Goal: a minimum direct gap of 1.00 eV for Ga3In5O12 (P1), within 0.01 eV, by varying the biaxial strain in the (001) plane. All runs use PBE in VASP. Only the settings -1, 0, +1 and +2 % are available for runs.

Run 1 at 0 %: 1.20 eV. The value is too high. With only one run the direction is unknown, so the next run probes −1 % and gives 1.25 eV. Wrong direction. Switching to the other side, the run at +2 % gives 1.00 eV. The tolerance is met, which completes the search after three runs.